I wanted to find which of 9 films that contain yttrium has an ionisation energy of 5.143 eV, within 0.100 eV, calculating the ionisation energy for one candidate at a time with r2SCAN in GPAW. Earlier calculations provide the band gap for all candidates. I list them here.

\begin{tabular}{lrrr}
\hline
candidate & crystal structure & film & band gap (eV) \\
\hline
YOF(100) & P4/nmm & 7.6 Å & 4.549 \\
YN(110) & rock salt & 8.6 Å & 0.189 \\
YAsO4(001) & I4\_1/a & 11.1 Å & 4.619 \\
RbYS2(11-20) & R-3m & 8.2 Å & 2.875 \\
YH2Cl(11-20) & P6/mmm & 15.2 Å & 1.378 \\
Y2Si2O7(010) & P2\_1/c & 16.2 Å & 4.823 \\
Y2HfO5(001) & Cmcm & 5.4 Å & 3.005 \\
NaYS2(11-20) & R-3m & 7.9 Å & 2.836 \\
YVO4(001) & I4\_1/a & 11.1 Å & 3.093 \\
\hline
\end{tabular}

Among films that contain yttrium, earlier results indicate that a larger band gap usually comes with a higher ionisation energy. This tells me which candidate to try.

1. I started with YVO4(001) and obtained 7.585 eV.
2. Since the value exceeds the target, I took YH2Cl(11-20), whose band gap is smaller at 1.378 eV. The result was 4.788 eV.
3. Since the value falls short of the target, I took NaYS2(11-20), whose band gap is larger at 2.836 eV. The result was 5.209 eV.

This is the crystal the search was meant to find, and no further candidates need checking.